**A survey of crystals that contain sulfur for a chosen band gap**

The question here is which of 11 crystals that contain sulfur has a band gap of 1.656 eV, within 0.070 eV, with the band gap calculated for one candidate at a time at the PBEsol level in FLEUR MaX-R8.1. The structures had been optimised beforehand with r2SCAN, a different method from that of the present calculations.

The table below gives the mean atomic mass of each candidate, which is known beforehand.

```
candidate,structure,mean atomic mass (u)
MgCdSnS3,P3m1,58.60
CdSn2PbS4,P4/mmm,85.66
CoAsS,P2_13,55.30
AlAgS2,P6_3/mmc,49.74
Hf6FeTeS,P-6,142.94
InAuS2,I-42d,93.98
LaCuSO,P4/nmm,62.63
HgS,P6_3mc,116.33
La2HS2F,P-6m2,60.32
La2HSeSF,P3m1,68.14
ScAgS2,P3m1,54.24
```

Among crystals that contain sulfur, earlier results indicate that a higher mean atomic mass mostly goes together with a smaller band gap, which served as a guide in selecting the next candidate. Calculated first, InAuS2 has a band gap of 0.000 eV. As the result falls short of the target, the search turns to a crystal with a lower mean atomic mass, namely AlAgS2 (49.74 u), and obtains 1.615 eV. As this result meets the target within the tolerance, this crystal is the one being looked for, and the search was complete after two runs.